## Searching films that contain antimony for a target work function

We ask which of 11 films that contain antimony has a work function of 4.69 eV, within 0.04 eV. We compute the work function for one candidate at a time with PBE in GPAW.

The table gives the mean nearest-neighbour distance of the candidates, taken from earlier calculations.

| candidate | crystal structure | film | mean nearest-neighbour distance (Å) |
|---|---|---|---|
| In2SbP(11-20) | R-3m | 4.0 Å | 2.6353 |
| AuSbTe2(11-20) | R3m | 8.3 Å | 2.7407 |
| BaPtSb(11-20) | P-6m2 | 6.9 Å | 2.9050 |
| Cu2Sb(100) | P4/nmm | 4.0 Å | 2.5269 |
| SnSb(100) | P4/mmm | 9.3 Å | 2.9966 |
| GaSb(100) | I-4m2 | 13.9 Å | 2.8399 |
| CrSb(10-10) | NiAs type | 10.4 Å | 2.7224 |
| In2BiSb(100) | – | 10 Å, Sb at the surface | 3.0944 |
| Mn3Pt5Re2Sb5(110) | – | 11 Å, Re at the surface | 2.6464 |
| BSb(110) | zinc blende | 5.6 Å | 2.2486 |
| Mn2BiSb(11-20) | P-6m2 | 4.2 Å | 2.6739 |

In earlier results for films that contain antimony, a larger mean nearest-neighbour distance usually accompanies a smaller work function. Candidates are chosen with this in mind.

BaPtSb(11-20) is calculated first. The result is 3.37 eV. The result is too low. We therefore pick a crystal with a smaller mean nearest-neighbour distance: BSb(110), at 2.2486 Å. It gives 5.09 eV. This exceeds the target. The next candidate has a larger mean nearest-neighbour distance. We choose Cu2Sb(100), with 2.5269 Å, which yields 4.78 eV. A straight line through the last two results puts the target at a mean nearest-neighbour distance of about 2.6077 Å. Among the remaining candidates, In2SbP(11-20) comes nearest, at 2.6353 Å. It gives 4.67 eV. This crystal is therefore the one sought, and the search ends.